Crystals of space group R3m: selection by band gap

Target: band gap of 0.891 eV, tolerance 0.200 eV, among 9 crystals of space group R3m. Band gap is computed per candidate, using HSE06@PBE in GPAW 26.7.0. Before this step, each structure was relaxed with PBE. Candidates with their known mean atomic mass:

<table>
<tr><th>candidate</th><th>mean atomic mass (u)</th></tr>
<tr><td>MgHgS2</td><td>72</td></tr>
<tr><td>K2ZrAlBO6</td><td>28</td></tr>
<tr><td>KNbO3</td><td>36</td></tr>
<tr><td>HfPbO2F2</td><td>76</td></tr>
<tr><td>Sn4SeS7</td><td>65</td></tr>
<tr><td>CdPbTeSe</td><td>132</td></tr>
<tr><td>LiCNO</td><td>12</td></tr>
<tr><td>YAlN2</td><td>36</td></tr>
<tr><td>NaAgBrCl</td><td>62</td></tr>
</table>

For crystals of space group R3m, a higher mean atomic mass has mostly gone with a smaller band gap in earlier results. That trend steers the selection.

Starting with LiCNO, the band gap comes out as 6.190 eV. The result is above target, so HfPbO2F2, with a higher mean atomic mass of 76 u, is next. It gives 4.604 eV. This is too high, so a crystal with a higher mean atomic mass comes next: CdPbTeSe, whose mean atomic mass is 132 u. It gives 0.515 eV. After three runs, the search stops here. The trend in the results and the search rule place the wanted mean atomic mass between 76 u and 132 u, and no untried crystal has a value there. The nearest was CdPbTeSe's, at 0.515 eV.